Picking out one of the films with (0001) faces with a given net spin moment per atom

The task is to find, among 10 films with (0001) faces, a crystal with a net spin moment per atom of 2.434 μB, to within 0.050 μB, calculating one candidate at a time with r2SCAN in the unnamed code. All crystal structures had been relaxed with PBE before these calculations were run.

Earlier calculations provide the density of states near the Fermi level for all of the candidates, collected in this table:

<table>
<tr><th>candidate</th><th>crystal structure</th><th>film</th><th>DOS within 0.2 eV of the Fermi level (states/eV per atom)</th></tr>
<tr><td>Fe3Co2(0001)</td><td>R-3m</td><td>12.3 Å</td><td>0.5</td></tr>
<tr><td>MnFe3Co(0001)</td><td>–</td><td>8 Å, Mn at the surface</td><td>0.6</td></tr>
<tr><td>Fe2Co5(0001)</td><td>–</td><td>14 Å, Fe at the surface</td><td>1.0</td></tr>
<tr><td>Co(0001)</td><td>–</td><td>14 Å, Co at the surface</td><td>0.7</td></tr>
<tr><td>Fe3CoPd(0001)</td><td>–</td><td>8 Å, Pd at the surface</td><td>0.7</td></tr>
<tr><td>Co5Ag2(0001)</td><td>–</td><td>14 Å, Ag at the surface</td><td>0.7</td></tr>
<tr><td>Fe3CoNi(0001)</td><td>–</td><td>8 Å, Ni at the surface</td><td>0.7</td></tr>
<tr><td>Co5Ni2(0001)</td><td>–</td><td>14 Å, Ni at the surface</td><td>0.9</td></tr>
<tr><td>Fe2Ni9Pt(0001)</td><td>P-3m1</td><td>12.4 Å</td><td>0.7</td></tr>
<tr><td>Co3W(0001)</td><td>P6_3/mmc</td><td>8.2 Å</td><td>0.9</td></tr>
</table>

So, going by earlier results for films with (0001) faces, a higher density of states near the Fermi level mostly means a smaller net spin moment per atom, and that is how the candidate is chosen. First up is Co5Ag2(0001), which gives 1.279 μB. The value is too low. The next choice is therefore Fe3Co2(0001), which has a lower density of states near the Fermi level of 0.5 states/eV per atom, and its result is 2.412 μB. With that result, close to 2.434 μB, this crystal is the one the search was looking for.